## Finding the biaxial strain in the (001) plane that gives FeNi (P4/mmm) the wanted maximum atomic spin moment

At which biaxial strain in the (001) plane does the maximum atomic spin moment of FeNi (P4/mmm) come to 2.53 μB, within 0.01 μB? We answer this with PBEsol calculations in GPAW 26.7.0. The workflow supports runs at -1.5, -0.75, 0, +0.75 and +1.5 % and at no other settings.

We start at 0 %, which gives 2.56 μB.

The result is too high, and with just one run the direction is unclear. We therefore try -1.5 %, which gives 2.49 μB.

The linear estimate from the last two runs is about -0.64 %. The nearest setting we can use is -0.75 %, and it gives 2.53 μB.

That is within the tolerance, so the search stops here.